For CrSe2 (CdI2 type), the biaxial strain in the (0001) plane is varied until the maximum atomic spin moment reaches 2.266 μB within 0.004 μB. All runs use LDA in FLEUR. These calculations start from structures relaxed with another method, rev-vdW-DF2. The set of permitted settings is limited to -1.5, -0.75, 0, +0.75 and +1.5 %.

At 0 %, the first run yields 2.280 μB.

The result lies above the target. To find the direction, a second run at +0.75 % is needed, and it gives 2.301 μB.

From the last two runs, a linear estimate places the target at about -0.50 %. At -0.75 %, the nearest setting available, the result is 2.258 μB.

Between -0.75 % and 0 % the result passes the target of 2.266 μB, but both values stay outside the tolerance and no further setting is available. The best result is 2.258 μB, at -0.75 %. A straight line through the two results reaches the target at about -0.48 %.